### Matching a chosen longitudinal speed of sound among crystals that contain nitrogen: a worked exercise

The task is to find, among 12 crystals that contain nitrogen, a crystal with a longitudinal speed of sound of 5.213 km/s, within 0.200 km/s. The longitudinal speed of sound is computed for one candidate after another, using MACE-MPA-0 in MACE.

Each candidate's mean atomic mass is given below. These values are known before the search begins.

| candidate | structure | mean atomic mass (u) |
|---|---|---|
| YAl5N6 | C2/m | 26 |
| ZrHf2VN4 | P3m1 | 69 |
| In3AsPN | Cm | 77 |
| CeNO4 | Cmcm | 36 |
| Sc2InN3 | P-3m1 | 41 |
| Ti2NbN3 | I4/mmm | 38 |
| Ti2VW3N6 | Imm2 | 65 |
| Si3GeN4O2 | P1 | 24 |
| MgWN2 | P6_3/mmc | 59 |
| TaNb3C2N2 | R-3m | 64 |
| Zr3Hf2VN6 | C2 | 64 |
| Hf2SN | Pmm2 | 101 |

Earlier results for crystals that contain nitrogen show a trend. Those with a higher mean atomic mass mostly have a lower longitudinal speed of sound. We use this to guide the choice.

1. A first calculation for TaNb3C2N2 yields a longitudinal speed of sound of 7.185 km/s.
2. The last result lies above the target. We pick Hf2SN, since its mean atomic mass of 101 u is higher. Its result is 5.139 km/s.

The result agrees with the target 5.213 km/s within the tolerance. The search ends with this crystal after two runs.